Sought is the one among 9 crystals of space group P4/nmm whose effective electron mass equals 0.51 mₑ within 0.01 mₑ. Each candidate is calculated in turn with r2SCAN using GPAW. From earlier calculations, the minimum direct gap of every candidate is already known, as listed below.

```
candidate  minimum direct gap (eV)
NaAgSe                       0.727
BaClF                        5.962
BaCdAsF                      1.323
BaScGeF                      0.936
SrAgSF                       1.668
MgCuP                        0.875
GeClF                        3.250
SrBrF                        5.865
NaCdSb                       0.471
```

Earlier results for crystals of space group P4/nmm show that those with a larger minimum direct gap mostly also have a larger effective electron mass. This guides the choice of candidates.

1. First comes BaCdAsF, whose effective electron mass comes out as 0.25 mₑ.
2. Since the result is too low, the next candidate has a larger minimum direct gap. GeClF, with 3.250 eV, gives 0.51 mₑ.

That is close enough to 0.51 mₑ, so the search stops after two runs.